### Screening films with (110) faces for a given value of density of states near the Fermi level

One candidate at a time, r2SCAN+D3(BJ)-ATM calculations in the unnamed code give the density of states near the Fermi level of 9 films with (110) faces, with the aim of reaching 0.16 states/eV per atom within 0.03 states/eV per atom. For each candidate, the mean nearest-neighbour distance is already known from earlier calculations and is given below.

```
candidate       crystal structure    film  mean nearest-neighbour distance (Å)
ZrTiC2(110)                P4/mmm  15.9 Å                                 2.21
PdPt2(110)                 I4/mmm   7.8 Å                                 2.72
Sc5As4Se(110)                I4/m  18.1 Å                                 2.64
TiWSi2Ge2(110)               F222   8.2 Å                                 2.51
TiAl2Ag(110)               P4/mmm  10.2 Å                                 2.76
HfTaNbC3(110)                I4mm   9.0 Å                                 2.16
IrO2(110)                    Pa-3   8.6 Å                                 1.94
VO2(110)                 P4_2/mnm   6.4 Å                                 1.80
Mo(110)                       bcc   6.6 Å                                 2.66
```

In earlier results for films with (110) faces, a higher density of states near the Fermi level is mostly found together with a larger mean nearest-neighbour distance. This helps in picking the next candidate.

For the first candidate, IrO2(110), the calculated density of states near the Fermi level is 0.64 states/eV per atom.

The result is too high. Turning to a smaller mean nearest-neighbour distance, the next candidate is VO2(110) (1.80 Å), which gives 0.16 states/eV per atom.

This matches the target of 0.16 states/eV per atom, so the search stops with this crystal.